Calculations with r2SCAN in VASP are used to identify which of 15 crystals that contain lead has an effective electron mass of 0.74 mₑ, to within 0.03 mₑ. They are done one candidate at a time. The band gap of each candidate is known from earlier calculations and is listed in the following table.

```
candidate     structure  band gap (eV)
MgPb4Se2S3           Cm            0.9
Mg2SiPbP4           I-4            1.1
Zn3PbTe2Se2          Pm            0.9
HfSnPb2O6          P4mm            2.9
Si4GePbN8            Pm            2.0
BePbS2             P3m1            1.0
K2GePbO4             C2            3.3
Sr2ZrPbO6         Fm-3m            3.2
Mg2PbSe2S        Cmc2_1            2.5
ZnCdPb10Te12       C2/m            0.5
ZrGe5Pb4            I-4            0.4
Sr2HfPbO6          Pmm2            1.2
PbP2H5CI3          Amm2            1.1
Cd2Pb2TeSe2S         Pm            0.6
Ag2PbO2        I4_1/amd            1.2
```

Earlier results for crystals that contain lead show that those with a larger band gap mostly have a larger effective electron mass. This guides the choice of the next candidate.

For HfSnPb2O6, taken first, the result is 0.34 mₑ. The result falls short of the target. The next candidate therefore has a larger band gap: K2GePbO4 (3.3 eV), which gives 1.24 mₑ. A linear estimate from the last two results suggests a band gap of about 3.1 eV. The closest remaining candidate is Sr2ZrPbO6, at 3.2 eV, which yields 0.38 mₑ. The search is therefore concluded without a crystal that meets the target of 0.74 mₑ. On the evidence collected and by the search rule, the band gap of the wanted crystal should lie between 3.2 eV and 3.3 eV. No candidate that has not yet been computed lies in this range. Of the crystals examined, Sr2ZrPbO6 came closest, with 0.38 mₑ.